### Searching crystals of space group I4/mmm that contain iron for a wanted formation energy

Among 10 crystals of space group I4/mmm that contain iron, the aim is one with a formation energy of −0.3668 eV/atom, within 0.0800 eV/atom. Candidates are calculated one after another with PBEsol in the unnamed plane-wave code.

For each candidate, the volume per atom is known from previous calculations:

| candidate | volume per atom (Å³) |
|---|---|
| AlFe7 | 11.058 |
| V7Fe | 12.420 |
| Ba2Fe2Se2OF2 | 18.296 |
| ThFe2Si2 | 15.226 |
| Sr2Fe2Se2OF2 | 16.600 |
| ThAl8Fe4 | 14.558 |
| Ba2Fe2Se2Cl2O | 21.202 |
| FeCo4Pt3 | 12.494 |
| Fe2CoNi2 | 10.662 |
| Al3Fe4 | 12.145 |

Among crystals of space group I4/mmm that contain iron, a larger volume per atom has mostly gone with a lower formation energy in earlier results. That guided the choice here.

The first candidate is FeCo4Pt3, with a formation energy of −0.0610 eV/atom. Above the target. ThAl8Fe4 has a larger volume per atom, 14.558 Å³, and gives −0.4118 eV/atom. This is the crystal I was looking for, so the search ends here.